**Finding the pressure that gives La (hcp) a wanted density**

The question here concerns La (hcp): what pressure brings its density to 7.07 g/cm³, give or take 0.08 g/cm³? Calculations with MACE-MPA-0, carried out in MACE 0.3.16, provide the answer. For this question we are restricted to runs at 0, 2, 4 and 8 GPa.

The first run, at 0 GPa, gives 6.17 g/cm³. The result up to this point is too low. It is known that pressure raises the density, so the setting has to be shifted accordingly, and with 2 GPa the calculation gives 6.65 g/cm³. The linear estimate based on the two most recent runs is about 3.7 GPa. Since 4 GPa is the nearest setting available, we calculate there and find 7.06 g/cm³. This lies within the tolerance of the target, so the search ends here.

For reference, every run discussed so far is collected in the following table, in the order in which it was carried out.

```
pressure (GPa)	density (g/cm³)
0	6.17
2	6.65
4	7.06
```